# Which thickness of a film with (100) faces gives YMnSi (P4/nmm) the wanted work function

The question for YMnSi (P4/nmm) is which thickness of a film with (100) faces gives a work function of 3.46 eV within 0.01 eV. Runs with PBEsol in the unnamed code settle it. Only the settings 3.9, 5.8, 7.8 and 9.7 Å can be computed, and the search is restricted to them.

Starting from 5.8 Å, the calculation returns 3.36 eV. This is too low, and one run does not show which way to go. A second run at 3.9 Å gives 3.30 eV. Since the last step moved away from the target, we try 7.8 Å on the other side. The result is 3.46 eV. With this, the target is met and the search is complete.